Screening crystals of three elements by mean nearest-neighbour distance

Target: a mean nearest-neighbour distance of 2.806 Å, tolerance 0.030 Å, among 12 crystals of three elements. The calculations use PBE in CP2K and treat one candidate at a time.

For every candidate, the mean atomic mass is known in advance:

| candidate | structure | mean atomic mass (u) |
|---|---|---|
| TiSn3O8 | R-3 | 44.33 |
| Sr2SbF | P4/mmm | 79.00 |
| TlSbTe2 | R-3m | 145.34 |
| TaSO | Pmn2_1 | 76.34 |
| Ca3BN3 | P4/mmm | 24.72 |
| Sc3GaO6 | R-3 | 30.06 |
| CoPd2Si6 | P-3m1 | 48.92 |
| HfPtGe | half-Heusler | 148.73 |
| Sc2InN3 | Immm | 41.13 |
| TiSnO4 | P-4m2 | 38.43 |
| ZrNiSi2 | P4/mmm | 51.52 |
| CsSb2S4 | P-1 | 72.10 |

For crystals of three elements, earlier results link a higher mean atomic mass to a larger mean nearest-neighbour distance in most cases. The search uses this to pick candidates.

The search begins with TiSn3O8, whose mean nearest-neighbour distance is 2.040 Å.

The value is too low. Next comes TlSbTe2, with a higher mean atomic mass of 145.34 u, and it gives 3.202 Å.

Since the value is too high, we choose Sr2SbF, whose mean atomic mass is lower at 79.00 u. Its result is 2.817 Å.

This crystal is the one the search looks for, and the search ends after three runs.